The question here is at which shear strain between [100] and [010] the minimum direct gap of Bi2Sb2Te5Se (R3m) reaches 0.448 eV, within 0.007 eV, and we answer it with r2SCAN+D3(BJ) calculations in VASP. The calculations can only be carried out at 0, +1.5, +3 and +4.5 %, so the answer has to come from among these settings.

The first run, at +3 %, gives 0.400 eV. This is too low, and a single run does not tell us which way to go, so a second run is made at +4.5 %. It gives 0.331 eV. A straight line through the last two runs reaches the target at about +2.0 %. The nearest available setting is +1.5 %, and it gives 0.452 eV. The result is within the tolerance, which completes the search after three runs.